Searching crystals that contain germanium for a given refractive index at 589 nm with excitons

Task: among 9 crystals that contain germanium, identify one whose refractive index at 589 nm with excitons is 1.99 to within 0.02. The refractive index at 589 nm with excitons is obtained with HSE06+BSE calculations in VASP 6.6.1, one crystal at a time. All structures were first relaxed using HSE06. The following table lists the energy of the first bright exciton for each candidate, taken from earlier calculations.

| candidate | first bright exciton (eV) |
|---|---|
| ZrGeO4 (I4_1/a) | 5.452 |
| Zr2SiGeO8 (I-4m2) | 5.942 |
| ZrHfSiGeO8 (I-4m2) | 6.168 |
| TiGeO4 (I-4m2) | 3.753 |
| Sc2Ge2O7 (C2/m) | 5.466 |
| GeS2 (I-42d) | 3.329 |
| BaGeF6 (R-3m) | 7.078 |
| GeO2 (I-42d) | 4.682 |
| TiZn2GeO6 (R3) | 3.950 |

Earlier results for crystals that contain germanium show that those with a higher energy of the first bright exciton mostly have a lower refractive index at 589 nm with excitons. This guides the choice.

1. The calculation for GeO2, taken first, gives 1.69.
2. Too low. We therefore take GeS2, whose energy of the first bright exciton is lower (3.329 eV), and obtain 2.56.
3. A straight line through the last two results puts the target at an energy of the first bright exciton of about 4.215 eV. Of those left, TiZn2GeO6 is nearest (3.950 eV) and gives 2.23.

Result: no crystal found. On the evidence so far and the rule behind the search, the energy of the first bright exciton of the crystal sought is expected to lie between 3.950 eV and 4.682 eV. The remaining candidates all fall outside this range. For reference, the closest value was 2.23, obtained for TiZn2GeO6.